I want the strain normal to the plane of In2SeS (P-6m2) to come to -0.96 %, within 0.10 %, and I search for the biaxial strain in the (0001) plane that achieves this with PBE+D3 calculations in CP2K. For this exercise, runs are possible at -1.6, -0.8, +0.8 and +1.6 % only.

Starting at -0.8 %, I obtain 0.63 %.
With the value too high, I look at what we know: a crystal that is stretched in a plane usually gets thinner across it. This points me to +1.6 %, and that run gives -1.01 %.
This is within the tolerance of the target, so I stop here after two runs.
An interpolation between the runs gives about +1.527 % for exactly -0.96 %.